Which strain along [001] under uniaxial stress brings the volume per atom of Au2Pd10SeS (I4/mmm) to 15.501 Å³, within 0.006 Å³, was established by successive PBEsol calculations with VASP 6.6.1. Only the settings -1, 0, +1 and +2 % can be examined, as the runs are restricted to these values.

A first run at 0 % produces 15.466 Å³. It is known that stretching a crystal usually gives it more volume. As the result so far was too low, the search continued with +1 %, yielding 15.505 Å³.

This lies within the tolerance, and the search ended there. By interpolation, the value would equal 15.501 Å³ precisely at approximately +0.90 %.